A crystal with the wanted volume per atom among crystals of space group Pm-3m

I looked for a volume per atom of 10.3 Å³, within 0.5 Å³, among 11 crystals of space group Pm-3m. Each candidate was calculated in turn, using r2SCAN in the unnamed plane-wave code. The mean atomic mass is already known for every candidate. Here it is:

| candidate | mean atomic mass (u) |
|---|---|
| Ba3SrTe4 | 126.3 |
| GaAl3As4 | 56.3 |
| In8Ag3Au | 119.9 |
| Ce3ZrO8 | 53.3 |
| HfIn3N4 | 72.4 |
| CeZr3O8 | 45.1 |
| Ge3SnSe4 | 81.6 |
| CsRb3F4 | 58.2 |
| Al3InN4 | 31.5 |
| Zr3SnO8 | 43.4 |
| LuSc3S4 | 54.8 |

For crystals of space group Pm-3m, earlier results show a clear trend. A higher mean atomic mass usually means a larger volume per atom. So I picked candidates with that in mind. First up was Ba3SrTe4. The result was 42.6 Å³. That is too high, so I picked a crystal with a lower mean atomic mass: Al3InN4, at 31.5 u. It gave 9.6 Å³. Drawing a straight line through the last two points gives a mean atomic mass of roughly 33.5 u. Zr3SnO8, at 43.4 u, is the nearest one left. It gave 11.0 Å³. The search came up empty after three runs. For a target of 10.3 Å³, the results and the search rule say the mean atomic mass should lie between 31.5 u and 43.4 u. No untried candidate does. Zr3SnO8 was the closest, at 11.0 Å³.